Na4AgBr2Cl3 (Immm): adjusting share of Na replaced by Li to obtain a required mean nearest-neighbour distance

For Na4AgBr2Cl3 (Immm), the question is which share of Na replaced by Li yields a mean nearest-neighbour distance of 2.7785 Å, within 0.0090 Å. The answer is sought through PBEsol calculations performed with the unnamed plane-wave code. The runs were restricted to 0, 25, 50, 75 and 100 %, and no other settings can be evaluated.

Starting at 50 %, the value obtained is 2.6833 Å. The first value lies below the target. To determine which way to proceed, a second calculation is made at 75 %, giving 2.6314 Å. On a linear estimate from the last two runs, about 4 % is required. The run at 0 %, closest to this, gives 2.7846 Å. This lies within the tolerance, and the search ends here.

The complete record of runs, in the order in which they were made, is as follows.

| share replaced (%) | mean nearest-neighbour distance (Å) |
|---|---|
| 50 | 2.6833 |
| 75 | 2.6314 |
| 0 | 2.7846 |